At which biaxial strain in the (100) plane does K2GeSnCl6 (Pm) have a band gap of 3.42 eV, within 0.01 eV? This is determined with LAK calculations in VASP 6.6.1. Only the following settings are available for runs: -1.5, -0.75, 0, +0.75 and +1.5 %.

The search begins at -1.5 %, with a result of 3.47 eV.

The first run already used a setting at the end of the range, and its value came out too high. That leaves only the settings on one side of it, so the next run uses -0.75 %. It gives 3.44 eV.

From a straight line through the last two points, the target lies near -0.25 %. At 0 %, the nearest setting, the result is 3.41 eV.

That meets the target within the tolerance. The search stops here after three runs.